We want to find the biaxial strain in the (110) plane at which Li (fcc) has a Fermi velocity of 8.78 ×10⁵ m/s, with a tolerance of 0.01 ×10⁵ m/s. To do this, we run r2SCAN calculations in the unnamed plane-wave code at several settings. Runs were not possible at arbitrary settings. We could use 0, +1.2, +2.4 and +3.6 % and no others.

A first run at +2.4 % returns 8.89 ×10⁵ m/s. The value is too high so far. Since one result says nothing about the direction, we try a second setting, +1.2 %, and obtain 8.82 ×10⁵ m/s. The last two runs define a straight line, and it meets the target at about +0.5 %. Since 0 % is the nearest setting we can use, we run there and find 8.79 ×10⁵ m/s. The value is within the tolerance, which completes the search after three runs.